**Finding the biaxial strain in the (001) plane that gives CsBrF (I4/mmm) a chosen volume per atom**

This section searches for the biaxial strain in the (001) plane that gives CsBrF (I4/mmm) a volume per atom of 31.2 Å³, within 0.1 Å³, using PBE in SIESTA. The workflow can run calculations only at -1.5, -0.75, 0, +0.75 and +1.5 %.

The search begins with a run at 0 %, which gives 30.5 Å³. The next run uses +1.5 %. It was chosen because the value so far is too low and because stretching a crystal usually gives it more volume. The result is 31.2 Å³. The result is within the tolerance, which ends the search.